The task is to find the pressure that puts the band gap of La2YTaO7 (Cmmm) at 2.958 eV, with a tolerance of 0.010 eV. We calculate with PBEsol, using VASP 6.6.1. The available settings are 0, 2.5, 5, 7.5 and 10 GPa. There are no runs at any other setting.

First run, at 0 GPa: 3.188 eV. We started at one end of the settings and landed too high. So the search continues on the only side left, with 2.5 GPa, giving 3.137 eV.

A linear estimate from the last two runs gives about 11.3 GPa. The closest available setting is 10 GPa, and it gives 2.953 eV. Inside the tolerance. The search finishes after three runs.